Target: a mean nearest-neighbour distance of 2.276 Å (tolerance 0.030 Å) among 14 crystals that contain zirconium. I run r2SCAN in VASP on one candidate after another. Known mean atomic mass of each candidate:

```
candidate            mean atomic mass (u)
Zr8Mo4CN3 (P-3m1)                      73
ZrS2 (Pca2_1)                          52
Ba2ZrRuO6 (P4/mmm)                     56
Zr5TiN6 (P-6m2)                        49
Zr10AlSnPb6 (P-31m)                   128
Zr2CN (C2/m)                           52
ZrSi4Sn3S2O14 (Pm)                     35
Zr2Ti3N5 (I4/mmm)                      40
ZrHf2SiO8 (Cmmm)                       50
ZrSiO4 (Pmmm)                          31
Zr2AlRu3 (P-3m1)                       85
Ba2ZrHfO6 (R-3m)                       64
Zr2SeS (Imm2)                          73
ZrSiGe2 (P-4m2)                        66
```

Among crystals that contain zirconium, a higher mean atomic mass has mostly gone with a larger mean nearest-neighbour distance in earlier results, so I let the mean atomic mass guide my choice.

I start with Zr2Ti3N5: 2.144 Å. Below target, so I go to ZrHf2SiO8, with a higher mean atomic mass of 50 u, and get 1.920 Å. Against the rule of thumb, ZrHf2SiO8 takes me further from the target. The mean atomic mass alone does not decide it, and I go on. Since the value is too low, I pick Zr8Mo4CN3, whose mean atomic mass is higher at 73 u. Result: 2.449 Å. Too high, so next a crystal with a lower mean atomic mass: Ba2ZrHfO6, at 64 u. It gives 2.261 Å. This is the crystal I was looking for, and the search ends after four runs.